Biaxial strain in the (111) plane and the band gap of InP (zinc blende)

This section asks one question. What biaxial strain in the (111) plane gives InP (zinc blende) a band gap of 0.330 eV, within 0.010 eV? Runs with WC in SIESTA settle it. Only the settings -0.75, 0, +0.75 and +1.5 % are available for runs.

We start at 0 %. The result is 0.550 eV. This lies above the target. To learn which way to go, a second run follows at +1.5 %. It yields 0.333 eV. This is close enough to the target of 0.330 eV. The search stops here.